LaAlO3 (cubic perovskite): adjusting pressure to obtain a required band gap

The aim is to find the pressure at which LaAlO3 (cubic perovskite) attains a band gap of 3.64 eV (tolerance 0.01 eV). Calculations with PBE in FLEUR MaX-R8.1 are used to answer this. The geometries were not optimised in these runs but taken from relaxations performed with LDA. Results can be obtained at 0, 3, 6, 9 and 12 GPa. Intermediate or additional settings are not available.

Starting at 0 GPa, the value obtained is 3.59 eV. An extreme setting was used for the first run, and the resulting value fell short of the target. The remaining settings all lie on one side of it. Of these, 3 GPa came next and gave 3.62 eV.

From the last two runs, a linear estimate puts the target at approximately 5.0 GPa. The nearest setting that can be used is 6 GPa, which gives 3.64 eV. With this result inside the tolerance, the search stops.